Among 11 crystals of space group P312 that contain oxygen, which one reaches a lattice parameter a of 5.274 Å, within 0.030 Å? Calculations with PBEsol in VASP go through them one at a time. For every candidate, the mean atomic mass is known in advance, as the table shows.

| candidate | mean atomic mass (u) |
|---|---|
| KMgNiIO6 | 34.50 |
| HfGeO4 | 52.52 |
| InAg5SbO6 | 67.07 |
| GaBiSeO6 | 50.41 |
| GaBiTeO6 | 55.81 |
| Sn6CO | 92.53 |
| Hf3O | 137.87 |
| GeSnO4 | 42.56 |
| CaMoSnO6 | 38.97 |
| InAg5BiO6 | 73.78 |
| Hf6CO | 137.37 |

Previous results for crystals of space group P312 that contain oxygen point to a simple pattern. Where the mean atomic mass is higher, the lattice parameter a is mostly larger as well, and the search follows that.

The first candidate is Hf6CO, with a lattice parameter a of 5.535 Å.

Too high, so the next pick has a lower mean atomic mass. That is Sn6CO, at 92.53 u, and it comes out at 5.946 Å.

Contrary to the rule of thumb, Sn6CO moved the result away from the target. Other factors besides mean atomic mass are at work, so the search continues. Next, KMgNiIO6 was chosen for its lower mean atomic mass of 34.50 u, since the previous value was too high. It yields 5.183 Å.

Using a linear estimate, a mean atomic mass of about 41.42 u should hit the target. The best match left is GeSnO4, with 42.56 u, and its result is 5.392 Å.

A straight line through the last two results puts the target at a mean atomic mass of about 38.01 u. Of the crystals left, CaMoSnO6 comes nearest, at 38.97 u, and gives 5.289 Å.

That matches 5.274 Å closely enough, so this crystal is the one.